My aim was to find a crystal among 11 crystals of space group Cmcm with a minimum optical phonon frequency of 156 cm⁻¹, allowing a deviation of 5 cm⁻¹. Each candidate was calculated separately with HSE06 in the unnamed plane-wave code. Since the mean atomic mass was already available for all candidates, I collected it in this table.

```
candidate  mean atomic mass (u)
MgSiO3                    20.08
ZrCu2                     72.77
VSi2                      35.70
TiSi2                     34.68
MoSi2                     50.71
TiV2C                     40.44
BaAsF                     77.08
MoB                       53.38
ZrGa2                     76.89
ZrV2C                     51.28
ZrSn2                    109.55
```

Among crystals of space group Cmcm, a higher mean atomic mass mostly goes with a lower minimum optical phonon frequency, according to earlier results. This helped me decide which candidate to try. I began the search with ZrGa2 and obtained 68 cm⁻¹. Since the result was below the target, I moved to a lower mean atomic mass and tried TiV2C (40.44 u), which gave 190 cm⁻¹. A straight line through the last two results puts the target at a mean atomic mass of about 50.60 u. Of the candidates left, MoSi2 (50.71 u) comes nearest, and it gave 156 cm⁻¹. This crystal matches the target of 156 cm⁻¹ within the tolerance, which ended my search.